Target: a density of 9.203 g/cm³ for ZrHf3O8 (P-42m), within 0.006 g/cm³. The strain along [001] under uniaxial stress is varied in PBE runs with VASP 6.6.1. Runs are possible only at -0.5, 0, +0.5 and +1 %.

A first run at 0 % yields 9.238 g/cm³. The current result is too high. This points to +1 %, because stretching a crystal usually lowers its density, and the run at +1 % gives 9.163 g/cm³. A straight line through the two latest runs hits the target at about +0.47 %. At +0.5 %, the nearest available setting, the result is 9.200 g/cm³. The result is within tolerance, which ends the search after three runs.

Below are all runs from this page, in the order they were made.

```
strain (%),density (g/cm³)
0,9.238
1,9.163
0.5,9.200
```